At which strain along [110] under uniaxial stress does the volume per atom of AlAgSe2 (I-42d) come to 24.08 Å³, to within 0.01 Å³? Calculations with PBEsol in VASP are used to answer this. Calculations are available only at the following settings: -1.6, -0.8, 0, +0.8 and +1.6 %.

The initial setting is -1.6 %, and the corresponding result is 23.97 Å³.

So far the result is too low. It is known that stretching a crystal usually gives it more volume. The search therefore moves to -0.8 %, which yields 24.02 Å³.

A linear estimate based on the last two results places the target near +0.16 %. The closest setting that can be used is 0 %, and it yields 24.08 Å³.

This value meets the target of 24.08 Å³ within the tolerance, which concludes the search.